Among 14 crystals of three elements, the one with a transverse speed of sound of 1.93 km/s, within 0.09 km/s, was sought by calculating one candidate after another with MACE-MPA-0 in MACE.

Previous calculations supply the volume per atom for all candidates, listed in the table that follows.

```
candidate                  volume per atom (Å³)
Al3SbAs2 (P3m1)                           25.24
Hf2V3N5 (R-3m)                             9.93
MgNi2Te3 (P6_322)                         21.25
Cd4TeSe3 (P-43m)                          31.80
CsSbO3 (cubic perovskite)                 14.70
Al4B2O (Cm)                               14.69
In2CN (R-3m)                              13.54
Sc3In2N5 (R-3m)                           12.05
Si3Pb3N8 (P-6)                            14.44
Ta2Nb4C3 (C2/m)                           13.99
FeNiS4 (P2/m)                             14.02
In5As4P (Cm)                              29.02
AlSbO3 (cubic perovskite)                 10.92
Co2Ni3Cu (Cm)                             11.11
```

Since earlier results for crystals of three elements mostly pair a larger volume per atom with a lower transverse speed of sound, candidates were chosen with this in mind.

For Hf2V3N5, the first candidate, the calculated transverse speed of sound is 3.51 km/s. The value is too high, which points to a crystal with a larger volume per atom, and Al3SbAs2, whose volume per atom is 25.24 Å³, yields 2.75 km/s. Being too high, the result leads to Cd4TeSe3, a candidate with a larger volume per atom of 31.80 Å³. Its calculation gives 1.58 km/s. A linear estimate from the two latest results places the target near a volume per atom of 29.84 Å³, so In5As4P, whose volume per atom of 29.02 Å³ is the closest among those remaining, is next. It gives 2.07 km/s. No untried candidate lies in the range where the search now points. The results so far, read together with the guiding rule, indicate a volume per atom between 29.02 Å³ and 31.80 Å³ for the wanted crystal, and every candidate not yet computed lies outside it. The search therefore concludes here, with In5As4P at 2.07 km/s as the closest result.